The question is which of 13 crystals of space group P6_3mc has a volume per atom of 13.035 Å³, within 0.400 Å³. The volume per atom is calculated for one candidate at a time with PBE+D3(BJ) in VASP 6.6.1. The table gives the known mean atomic mass for every candidate.

| candidate | mean atomic mass (u) |
|---|---|
| Zn2In2S5 | 57.86 |
| HfSeS | 96.51 |
| NbSbC2 | 59.67 |
| GeSeS | 61.22 |
| SrPbO3 | 68.56 |
| NbPC2 | 36.98 |
| WTeSe | 130.14 |
| SnO2 | 50.24 |
| MoSeS | 68.99 |
| TaBiC2 | 103.49 |
| SiPbC2 | 64.83 |
| NbBiC2 | 81.48 |
| BiTeCl | 124.01 |

The choice of candidate follows a rule for crystals of space group P6_3mc. In earlier results, a higher mean atomic mass mostly came with a larger volume per atom.

Candidate one is NbPC2. The calculated value is 11.434 Å³.

This is below the target. The next candidate should have a higher mean atomic mass. The choice is Zn2In2S5 (57.86 u), which gives 21.819 Å³.

The linear estimate from the last two results is a mean atomic mass of roughly 40.20 u. SnO2, with 50.24 u, is the closest of those left, and its result is 13.272 Å³.

With this result the search is complete after three runs. This crystal is the answer.